**Target density of Pd (fcc) via control of share of Pd replaced by Au**

This search determines the share of Pd replaced by Au that brings the density of Pd (fcc) to 19.10 g/cm³, within 0.40 g/cm³. Calculations use PBEsol and are performed in VASP. Runs are available only at the following settings: 0, 25, 50, 75 and 100 %.

At 75 %, the calculated value is 17.72 g/cm³. Since the value falls short of the target and a single point gives no slope, a run at 25 % follows. Result: 14.17 g/cm³. A straight line through the last two runs reaches the target at about 94 %. The nearest available setting is 100 %, which gives 19.24 g/cm³. The tolerance is met. No further runs are made.